Among 10 crystals of space group Pmn2_1, we seek one with a maximum zone-centre phonon frequency without LO shift of 318.2 cm⁻¹ to within 9.0 cm⁻¹, calculating the maximum zone-centre phonon frequency without LO shift with PET-OMAD-S in UPET 0.3.1 for one candidate at a time. The candidates and their known values of the mean atomic mass are given in the following table.

| candidate | mean atomic mass (u) |
|---|---|
| GaInTeS | 86 |
| ZnCu2PbS4 | 66 |
| In2AsP | 84 |
| InPd2As | 101 |
| VWC | 82 |
| ZrPtGe2 | 108 |
| InPt2Sb | 157 |
| Ga2AsP | 61 |
| AuIrGe2 | 134 |
| Al3AsP2 | 36 |

Among crystals of space group Pmn2_1, previous calculations show that a higher mean atomic mass generally accompanies a lower maximum zone-centre phonon frequency without LO shift. The selection is informed by this correlation.

The initial calculation, for Al3AsP2, returns a maximum zone-centre phonon frequency without LO shift of 446.3 cm⁻¹. Since the result lies above the target, the next candidate should have a higher mean atomic mass. The choice is ZnCu2PbS4 (66 u), giving 315.6 cm⁻¹. The result agrees with 318.2 cm⁻¹ within the tolerance, so this crystal is the one sought.